The aim is to establish the pressure for which the mean nearest-neighbour distance of CsPbI3 (cubic perovskite) lies within 0.01 Å of 3.26 Å. To this end, runs at several settings were made with LDA in SIESTA. Only the settings 0, 0.5, 1 and 2 GPa are accessible to calculation.

The first run, at 0 GPa, gives 3.34 Å. At this stage the result is too high. It is known that pressure usually brings the atoms closer together, and the search therefore moves to 0.5 GPa, where the value is 3.31 Å.

A linear estimate from the last two results places the target near 1.33 GPa. The run is therefore made at 1 GPa, the closest setting available, and yields 3.29 Å. On a linear estimate from the preceding two runs, the target should be met near 1.75 GPa. The next run is at 2 GPa, the nearest setting available, and gives 3.26 Å. The deviation from the target is within the tolerance, and the search ends here.